## Finding a crystal with a chosen formation energy among crystals that contain germanium

Out of 12 crystals that contain germanium, I looked for one with a formation energy of -0.5260 eV/atom, within 0.1000 eV/atom. Each candidate was calculated in turn using SevenNet-l3i5 in SevenNet. Values of the volume per atom from earlier calculations are available for all the candidates and are listed in the table.

| candidate | volume per atom (Å³) |
|---|---|
| HfSi5Ge6 (Cm) | 21.44 |
| PtGe (P2_13) | 16.48 |
| Si3GeO8 (C2/m) | 8.39 |
| Pd7Si2Ge2 (P3m1) | 15.99 |
| Ni6Ir2Si3Ge (Pm) | 12.23 |
| HfCo2SiGe (Cmcm) | 13.93 |
| Co3Pd2Si3Ge2 (Cmmm) | 13.93 |
| GeSn2N4 (P2_1/m) | 15.77 |
| Ge2SnS2O4 (P1) | 18.86 |
| ZrGeO4 (P4/mmm) | 10.51 |
| Zr2HfGeO8 (P-4m2) | 11.36 |
| Hf2SiGeO8 (Cmmm) | 10.76 |

For crystals that contain germanium, earlier results suggest that a larger volume per atom usually goes with a higher formation energy. This trend helped to decide which candidate to try next.

The calculation for Co3Pd2Si3Ge2, the first candidate, gives -0.3000 eV/atom. The value is above the target, so the next candidate has a smaller volume per atom. This is Zr2HfGeO8 (11.36 Å³), which gives -2.7985 eV/atom. The result falls short of the target, so Ni6Ir2Si3Ge was chosen for its larger volume per atom (12.23 Å³). It gives -0.4977 eV/atom. This is within the tolerance, so this crystal is the one that was being looked for.